PBEsol calculations in the unnamed code are used to find, among 10 films that contain germanium, one with a minimum direct gap of 1.255 eV. A result within 0.100 eV counts as a match. Candidates are calculated one by one. Below is the mean nearest-neighbour distance for every candidate. These values were calculated earlier.

| candidate | crystal structure | film | mean nearest-neighbour distance (Å) |
|---|---|---|---|
| GeSb2Te2Se2(0001) | R-3m | 13.0 Å | 2.87 |
| GeSnPb3C3(11-20) | P3m1 | 7.9 Å | 2.26 |
| Si3GeSnC3(11-20) | R3m | 6.7 Å | 1.94 |
| TiGeO4(100) | Cmmm | 12.8 Å | 1.85 |
| ThGeO4(001) | I4_1/a | 8.6 Å | 1.87 |
| SrGeF6(110) | Fm-3m | 5.9 Å | 1.87 |
| GeSn4Te5(100) | I4 | 4.9 Å | 2.82 |
| Si4GeC(11-20) | P3m1 | 3.6 Å | 2.05 |
| ZrGeO4(010) | Cmmm | 13.4 Å | 1.93 |
| GeSnTeSe(11-20) | R3m | 4.2 Å | 2.66 |

For films that contain germanium, the minimum direct gap mostly falls as the mean nearest-neighbour distance rises. Earlier results show this. The choice of the next candidate follows it.

Starting with ThGeO4(001) gives 3.770 eV. The result is above the target. The next candidate should have a larger mean nearest-neighbour distance. GeSnTeSe(11-20), at 2.66 Å, gives 0.876 eV. The result is below the target. The next candidate should have a smaller mean nearest-neighbour distance. GeSnPb3C3(11-20), at 2.26 Å, gives 0.366 eV. The run for GeSnPb3C3(11-20) went the wrong way. The mean nearest-neighbour distance evidently does not settle the outcome by itself. Since the result is below the target, we pick Si4GeC(11-20) with its smaller mean nearest-neighbour distance of 2.05 Å. That gives 0.752 eV. The value falls short. Moving to a smaller mean nearest-neighbour distance, the next candidate is ZrGeO4(010) (1.93 Å). It gives 1.260 eV. This crystal is the match. The search took five runs.